# The strain along [100] under uniaxial stress at which Mn3FeNiPd3 (Imm2) reaches a target transverse strain

At which strain along [100] under uniaxial stress does the transverse strain of Mn3FeNiPd3 (Imm2) come to 0.48 %, within 0.10 %? We determine this with PBEsol in the unnamed code. The available settings are -3, -1.5, +1.5 and +3 %, and no others.

A first calculation at +1.5 % gives -0.49 %.

The value so far is too low. Since a crystal that is stretched in one direction usually shrinks across it, the next run moves to -3 %, which gives 1.07 %.

From a linear estimate through the last two runs, the target lies at about -1.3 %. The closest setting we can use is -1.5 %, which gives 0.50 %.

With this value inside the tolerance, no further run is needed.